# Target mean nearest-neighbour distance of Zn3Te2S (Cm) and the corresponding biaxial strain in the (010) plane

For Zn3Te2S (Cm), the biaxial strain in the (010) plane that brings the mean nearest-neighbour distance to 2.45 Å within 0.01 Å was sought through calculations with PBE in GPAW 26.7.0. No settings other than -3, -1.5, 0, +1.5 and +3 % can be used in the calculations.

The calculation at +3 %, the first of the series, gave 2.52 Å.

The result up to this point was too high. This, together with the fact that stretching a crystal usually moves its atoms apart, led to +1.5 % being calculated next, and 2.50 Å was obtained.

Since the last step approached the target without reaching it, the setting was moved further, to 0 %, yielding 2.48 Å.

The direction proved correct but the step too small, and a further run at -3 % gave 2.45 Å.

With this, the target was reached to within the tolerance after four runs in total.